## Crystals that contain niobium screened by density of states near the Fermi level

Which of 10 crystals that contain niobium has a density of states near the Fermi level of 0.857 states/eV per atom, within 0.020 states/eV per atom? We calculate the density of states near the Fermi level with v2-sregTM in VASP, one candidate at a time. The structures were not relaxed with the method used for these calculations. They come from an earlier relaxation with r2SCAN.

The mean atomic mass of each candidate is already known and is listed below.

| candidate | mean atomic mass (u) |
|---|---|
| NbRu3Si2 (P4/mmm) | 75.4 |
| Nb3Au (Cmmm) | 118.9 |
| Nb6InSn (Pm-3) | 98.9 |
| Nb4AlSiN2 (P-6m2) | 56.8 |
| Nb3Cu (Cmmm) | 85.6 |
| Nb2Cu3 (I4/mmm) | 75.3 |
| BaCaNb2O6 (P4/mmm) | 45.9 |
| NbGe2 (P6_222) | 79.4 |
| Nb3Pd (Cmmm) | 96.3 |
| NbSi2 (Cmcm) | 49.7 |

Earlier results for crystals that contain niobium show that those with a higher mean atomic mass mostly have a higher density of states near the Fermi level, and we use this to guide the choice. Starting with Nb2Cu3, we obtain 0.652 states/eV per atom. Because the last result is too low, the next choice is Nb3Pd, a crystal with a higher mean atomic mass (96.3 u). It gives 0.847 states/eV per atom. That is within the tolerance, so the search ends with this crystal.